Calculations with PBE, performed in Quantum ESPRESSO, are used to find the biaxial strain in the (010) plane at which HfTi3Si4 (Pmmm) has a mean nearest-neighbour distance of 2.676 Å, allowing a deviation of 0.006 Å. Calculations are available only at the settings 0, +1.5, +3 and +4.5 %.

The search begins at +4.5 %, where the result is 2.755 Å. It is established that stretching a crystal usually moves its atoms apart. Since the value so far is too high, the search moved to +3 %, where the calculation gave 2.719 Å. The last two results, joined by a straight line, point to about +1.2 %. Since the nearest available setting is +1.5 %, the next run is made there. It gives 2.679 Å. This is close enough to the target of 2.676 Å, and the search stops.

The following table summarizes every run in the order in which it was performed.

| strain (%) | mean nearest-neighbour distance (Å) |
|---|---|
| 4.5 | 2.755 |
| 3 | 2.719 |
| 1.5 | 2.679 |